The task is to pick out, from 11 crystals of two elements, one that has a longitudinal speed of sound of 3.0 km/s within 0.2 km/s. We calculate the longitudinal speed of sound for a single candidate at a time with SCAN, run in VASP.

Earlier calculations have already provided the mean nearest-neighbour distance for every candidate, as shown in the table below.

| candidate | structure | mean nearest-neighbour distance (Å) |
|---|---|---|
| GaAs | zinc blende | 2.4535 |
| TiO2 | P4_2/mnm | 1.9497 |
| InAs | zinc blende | 2.6366 |
| ZrC | rock salt | 2.3531 |
| ScAg | CsCl type | 2.9385 |
| HfRu | CsCl type | 2.7740 |
| AlPd | CsCl type | 2.6258 |
| GaAu3 | Cu3Au type | 2.8683 |
| PbTe | rock salt | 3.2498 |
| AlAs | zinc blende | 2.4560 |
| KI | rock salt | 3.5292 |

We can let earlier results guide the search. Among crystals of two elements, those with a larger mean nearest-neighbour distance have mostly shown a lower longitudinal speed of sound. To get started, we calculate GaAs and obtain 4.7 km/s. To bring the value down toward the target, we pick a crystal with a larger mean nearest-neighbour distance, namely GaAu3 with 2.8683 Å. It yields 3.0 km/s. So this is the crystal we were looking for, with a result close enough to 3.0 km/s. The search took two runs.